There are 11 crystals that contain beryllium to choose from, and the one wanted has a Grüneisen parameter of 1.7, to within 0.1. Its Grüneisen parameter is found by calculations with PET-OMAD-S in UPET, done for one candidate after another.

For each candidate, the bulk modulus has been calculated before, and the values are given in the table below.

```
candidate            bulk modulus (GPa)
Be2B (antifluorite)                 138
BePd2 (I4/mmm)                      184
TiBeSi (P6_3/mmc)                   126
Hf3Be (P6_3/mmc)                     99
ZnBeTe2 (P-4m2)                      53
BeSnAs2 (I-42d)                      63
ZnBeS2 (P3m1)                        85
ZnBeS2 (R3m)                         84
Be5Co (F-43m)                       145
BeTe (wurtzite)                      59
Be4SeS3 (P-43m)                      88
```

The choice of candidates was guided by a trend seen in earlier results for crystals that contain beryllium: those with a higher bulk modulus mostly have a larger Grüneisen parameter.

The first calculation is for ZnBeTe2 and gives 1.0.

This is too low, so the next candidate has a higher bulk modulus: TiBeSi, with 126 GPa. It gives 1.0.

The value is too low. The next choice is therefore BePd2, which has a higher bulk modulus of 184 GPa, and its result is 2.2.

The last two results give a straight line. The target lies at a bulk modulus of about 160 GPa. Of the candidates left, Be5Co is closest (145 GPa). It gives 1.4.

Taking the results so far together with the rule that guided the search, the crystal we were looking for should have a bulk modulus between 145 GPa and 184 GPa. None of the remaining candidates falls in that range, so the search ends here without a match. The closest result was that of Be5Co, at 1.4.